We want to find the pressure at which HfTiTa2Si4 (Pmmm) has a lattice parameter c of 7.495 Å, to within 0.007 Å. The calculations are done with PBEsol in VASP. In this protocol, the allowed settings are fixed to 0, 5, 10, 15 and 20 GPa. Intermediate settings cannot be run.

We begin with 0 GPa, which yields 7.532 Å. Known from physics: pressure usually shortens the lattice parameters. With the current value too high, the search moves to 10 GPa and obtains 7.456 Å.

Drawing a straight line through the last two results, we expect the target near 4.9 GPa. The closest setting we can use is 5 GPa. It gives 7.491 Å. That is close enough to the target, and no further run is needed.